# Finding the strain along [1-100] under uniaxial stress that gives AlGa2InO6 (R3) the required band gap

The question is at which strain along [1-100] under uniaxial stress the band gap of AlGa2InO6 (R3) reaches 2.265 eV, within 0.008 eV. We answer it with PBE calculations in VASP 6.6.1. Keep in mind that the calculations are available at 0, +1, +2 and +3 % and at no other settings.

A first calculation at +1 % returns 2.318 eV. Since the value is too high and one run says nothing about direction, we add a run at +2 %, which yields 2.266 eV. This is acceptably close to the target of 2.265 eV, so the search is complete.